Here we search 10 crystals that contain neodymium for a mean nearest-neighbour distance of 2.8325 Å, to within 0.0200 Å. Each candidate is calculated in turn with PBEsol, using VASP.

Here is the mean atomic mass of every candidate, which is known beforehand.

| candidate | mean atomic mass (u) |
|---|---|
| Nd2Se3 (P-3m1) | 105.08 |
| NdAuPb (P6_3mc) | 182.80 |
| NdMg (P4/mmm) | 84.27 |
| CaNd2FeO6 (R-3) | 48.04 |
| NdAl2Ni (Cmcm) | 64.22 |
| LaNdO3 (P3m1) | 66.23 |
| Nd2S3 (P-3m1) | 76.93 |
| Nd2O3 (P-3m1) | 67.30 |
| Nd2TeO2 (I4/mmm) | 89.62 |
| Nd2TeS2 (P-3m1) | 96.04 |

In earlier results for crystals that contain neodymium, a larger mean nearest-neighbour distance mostly came with a higher mean atomic mass, so the mean atomic mass serves as a guide.

1. The search opens with NdAl2Ni, and the result is 2.5192 Å.
2. That is too low, so a crystal with a higher mean atomic mass is next: Nd2TeS2, whose mean atomic mass is 96.04 u. It gives 2.8363 Å.

This crystal meets the target, so the search is done.